### Finding the biaxial strain in the (0001) plane that gives ScGaO3 (R32) the wanted minimum optical phonon frequency

Which biaxial strain in the (0001) plane gives ScGaO3 (R32) a minimum optical phonon frequency of 160.87 cm⁻¹, within 0.60 cm⁻¹? Calculations with PBE in the unnamed plane-wave code settle this. We can run the calculations only at -2.4, -1.2, 0, +1.2 and +2.4 %.

We start at 0 % and get 157.88 cm⁻¹. Since the value is too low and one point gives no direction, we add a run at +1.2 %, which yields 154.63 cm⁻¹. A straight line through the last two points meets the target at roughly -1.1 %. At -1.2 %, the nearest setting, we get 160.63 cm⁻¹. With this result inside the tolerance, the search is complete.